## Tuning the lattice parameter a of SiGeO4 (Fmmm) by pressure

The pressure giving a lattice parameter a of 5.399 Å ± 0.002 Å for SiGeO4 (Fmmm) is sought. Runs are made with MACE-MPA-0 in MACE. Runs are possible only at the following settings: 0, 3, 6 and 12 GPa.

Run 1, at 6 GPa: 5.386 Å. Because pressure usually shortens the lattice parameters, and the value obtained so far is too low, the search was moved to 0 GPa. This run gave 5.421 Å.

The linear estimate is about 3.8 GPa. Nearest setting: 3 GPa. Result: 5.399 Å. This is within the tolerance, and the search ends.